Here's the question: at which biaxial strain in the (0001) plane does the density of Ga2BAs3 (P3m1) reach 5.316 g/cm³, to within 0.010 g/cm³? We answer it with r2SCAN calculations in GPAW. Our options for the calculation are -1, 0, +1 and +2 %. Any answer has to be one of these.

The first run, at 0 %, gives 5.231 g/cm³. We are too low at this point. The physics helps here: stretching a crystal usually lowers its density. So we move to -1 %, and that gives 5.315 g/cm³. Here the result is inside the tolerance, and the search is done after two runs.